One at a time, 14 crystals that contain selenium are calculated with MACE-MPA-0+D3(BJ) in MACE until one has a maximum zone-centre phonon frequency without LO shift of 365.34 cm⁻¹, within 7.00 cm⁻¹. The candidates, with their known mean atomic mass:

```
candidate     structure  mean atomic mass (u)
Al5AgSe8          F-43m                  62.5
In4Se3S            C2/m                  91.0
BiSb3Te5Se          R3m                 129.1
Mn2CuSbSe4           Cm                  76.4
HfSe2         CdI2 type                 112.1
TiPbSeO2         P4/mmm                  73.2
ZrHfTi2Se8           Pm                  83.1
Mo2TeSe3           P3m1                  92.7
Cd3Hg3Se5S         P3m1                 113.8
ZnCd4TeSe4          R3m                  95.9
HfSnSe2S2          P2/m                  86.5
Sc2Se3             C2/m                  65.4
LiSbSe2              Cm                  71.7
Bi2Sb2Te3Se3         Pm                 128.1
```

For crystals that contain selenium, earlier results link a higher mean atomic mass with a lower maximum zone-centre phonon frequency without LO shift in most cases. That trend steers the choice of candidate.

1. The first candidate is BiSb3Te5Se, with a maximum zone-centre phonon frequency without LO shift of 181.18 cm⁻¹.
2. The result falls short. Choosing a lower mean atomic mass leads to Al5AgSe8 (62.5 u), which gives 363.23 cm⁻¹.

The crystal matches the target of 365.34 cm⁻¹, so no further crystals need checking.